Here the strain along [111] under uniaxial stress is varied until the calculated uniaxial stress of Cs2SnI6 (Fm-3m) lies within 0.02 GPa of −0.24 GPa. All runs use PBE in VASP. Runs are possible only at the following settings: -2, -1, +1 and +2 %.

At −1 %, the starting point, the result is −0.12 GPa.
The value obtained so far is too high. Because more stretching needs more tensile stress, the search moves to −2 %, which gives −0.24 GPa.
The value is close enough to the target, and the workflow ends the search at this point.